At what biaxial strain in its plane does the ionisation energy of GaSe (single layer) reach 6.026 eV, within 0.009 eV? To be settled by LDA calculations in SIESTA. Possible settings for the runs: 0, +1, +2 and +4 % only.

At 0 % the result is 6.043 eV. An end setting was used first and its value is too high. Only one side is left to search, and +2 % comes next, with 5.952 eV. Since 0 % and +2 % bracket the target, tried +1 %, which lies between them. It gives 5.996 eV. Between 0 % and +1 % there is no further setting, and the target of 6.026 eV sits between them. Neither result is within tolerance. Nearest: 0 %, giving 6.043 eV. Interpolating linearly gives about +0.4 %.